The aim is to find the pressure at which Zn2TeSe (P3m1) has a band gap of 1.37 eV within 0.01 eV, using GLLB-SC calculations in GPAW. The structures had been relaxed with PBEsol before these calculations. Runs are available only at 0, 2, 4, 6 and 8 GPa.

At 0 GPa, the starting point, the result is 1.12 eV. A run at one limit of the range gave a value that is too low. The search can only move inward from there. Next comes 4 GPa, with a result of 1.27 eV. A linear estimate from the last two runs puts the target near 6.7 GPa. The closest setting available is 6 GPa, and it yields 1.32 eV. A straight line through the last two runs reaches the target at about 8.0 GPa. The nearest available setting, 8 GPa, gives 1.37 eV. This meets the target of 1.37 eV within the allowed deviation. No further runs are needed.